Target volume per atom among crystals of space group P4/mmm

The question here is which of 9 crystals of space group P4/mmm has a volume per atom of 16.134 Å³, to within 0.300 Å³. We calculate the volume per atom for one candidate at a time with r2SCAN in VASP 6.6.1. The table below gives the mean atomic mass of each candidate, which is already known.

| candidate | mean atomic mass (u) |
|---|---|
| MgCoNi2C | 43 |
| Sr3ZrHf2O9 | 57 |
| BaTaAsO2 | 85 |
| NbZnAu6 | 168 |
| Ca2TaAlO6 | 38 |
| TiCrN2 | 32 |
| Al4CuRh | 46 |
| RbWAs2F | 88 |
| TiAl | 37 |

Previous results for crystals of space group P4/mmm point to a trend: a higher mean atomic mass mostly comes with a larger volume per atom. The search follows this trend. The first candidate is BaTaAsO2, and its volume per atom comes out as 17.982 Å³. The result is too high. Choosing a lower mean atomic mass, we take Al4CuRh, whose mean atomic mass is 46 u, and get 16.425 Å³. This is the crystal in question, found after two runs.